To find the biaxial strain in the (001) plane that brings the volume per atom of Ga2SbP (P-4m2) to 24.839 Å³ (within 0.040 Å³), I ran a series of PBEsol calculations in VASP 6.6.1. For this I'm restricted to runs at 0, +1, +2 and +3 %.

First I tried 0 %. That gives 24.053 Å³. At this point the value is too low. Since stretching a crystal usually gives it more volume, I moved to +1 %, which gave 24.321 Å³.

Fitting a straight line to the last two points puts the target near +2.9 %, so I ran the closest available setting, +3 %, and got 24.831 Å³. This is close enough to 24.839 Å³, so no further runs were needed.